Calculations with RPBE in VASP 6.6.1 were run to find the biaxial strain in the (010) plane that brought the band gap of Zr2SiGeO8 (Pmmm) to 1.64 eV within 0.01 eV. The geometries used were taken from prior relaxations with PBEsol. The available runs covered -1.5, -1, -0.5 and 0 %, and nothing in between or beyond.

Run one was done at 0 % and gave 1.50 eV.

The initial setting was at one end of the range, and the result was too low. All remaining candidates lay on one side of it. The next run used −1 % and gave 1.61 eV.

A straight line through the last two runs reached the target at about −1.27 %. The nearest available setting was −1.5 %, which gave 1.64 eV.

That value lay within the tolerance, and the search was closed.